Of 14 cobalt-doped crystals, one is sought whose maximum gap near the Fermi level comes to 0.41 eV, within 0.10 eV. Each candidate is calculated in turn with r2SCAN+rVV10 in the unnamed code.

The table gives the distance to the site's neighbours of the candidates, known from earlier calculations.

\begin{tabular}{lrrr}
\hline
candidate & crystal structure & defect & mean distance to neighbours (Å) \\
\hline
Bi2SeO2 & I4/mmm & Co-doped, cell of 25 atoms & 1.84 \\
MgTiNi2Sb2 & I-42d & Co-doped, cell of 24 atoms & 2.55 \\
S & P3\_221 & Co-doped, cell of 27 atoms & 2.21 \\
GaP & zinc blende & Co-doped, cell of 54 atoms & 2.26 \\
ZnAl2O4 & spinel & Co-doped, cell of 28 atoms & 1.95 \\
ZnO & wurtzite & Co-doped, cell of 48 atoms & 1.97 \\
LiO & P6\_3/mmc & Co-doped, cell of 72 atoms & 2.08 \\
HfS2 & CdI2 type & Co-doped, cell of 27 atoms & 2.36 \\
Si2N2O & Cmc2\_1 & Co-doped, cell of 40 atoms & 1.83 \\
C & diamond & Co-doped, cell of 54 atoms & 1.74 \\
Al2O3 & R-3c & Co-doped, cell of 70 atoms & 1.92 \\
Mg2Al3GaO8 & R-3m & Co-doped, cell of 28 atoms & 1.93 \\
GaSe & P-6m2 & Co-doped, cell of 32 atoms & 2.36 \\
CuHClF & R3m & Co-doped, −1\% biaxial strain in the (0001) plane, cell of 32 atoms & 2.26 \\
\hline
\end{tabular}

For cobalt-doped crystals, earlier results link a larger distance to the site's neighbours to a smaller maximum gap near the Fermi level in most cases. The choice of the next candidate follows this trend. For the first candidate, Co-doped Al2O3, the maximum gap near the Fermi level comes out as 3.31 eV. The result is too high. A crystal with a larger distance to the site's neighbours follows, Co-doped MgTiNi2Sb2 at 2.55 Å, and gives 0.48 eV. This crystal meets the target of 0.41 eV within the tolerance and is the one that was looked for.